# The biaxial strain in the (11-20) plane that gives Cu5AuI6 (P3m1) a chosen minimum direct gap

At which biaxial strain in the (11-20) plane does the minimum direct gap of Cu5AuI6 (P3m1) reach 1.281 eV? A deviation of 0.006 eV is allowed. The runs use PBE in SIESTA 5.4.2. A separate method was used for the structures. They were relaxed with PBEsol first. The settings at which a calculation may be performed are restricted to -2, -1, 0, +1 and +2 %.

Start at 0 %. The result is 1.262 eV. This is too low. One run does not show which way to go. So the second run is at -1 %. It gives 1.292 eV. Here the search stops without success. The results for -1 % and 0 % lie on either side of 1.281 eV. No setting sits between these two. Neither result falls within the tolerance. Of the two, -1 % is closer, giving 1.292 eV. A linear estimate places the target near -0.6 %.